For Ti3CrCN3 (Cm), the question was at which pressure its lattice parameter c would equal 5.1073 Å, within 0.0020 Å. It was answered with PBEsol calculations run in the unnamed plane-wave code. Only 0, 1.5, 3, 4.5 and 6 GPa were available as settings for the runs.

The starting point was 0 GPa, where the value came out as 5.1156 Å. The last value was too high. The next setting, 1.5 GPa, was taken from the side indicated by the fact that pressure usually shortens the lattice parameters, and the run gave 5.1067 Å. Since this lay within the tolerance, the search was complete. Interpolated between the runs, the setting for exactly 5.1073 Å was about 1.40 GPa.